Mo2TeSe2S (P2_1/m): adjusting biaxial strain in the (001) plane to reach a chosen band gap

The question here is which biaxial strain in the (001) plane gives Mo2TeSe2S (P2_1/m) a band gap of 0.78 eV, within 0.02 eV. We calculate the band gap with r2SCAN+D3(BJ), using GPAW. Our runs are limited to the settings -1.2, 0, +1.2 and +2.4 %.

We begin with a run at -1.2 %, which gives 1.05 eV. I start at one end of the range, and the result is too high. This leaves settings on one side only. With +1.2 %, the value becomes 0.79 eV. This lies within the tolerance of the target, so the search ends after two runs.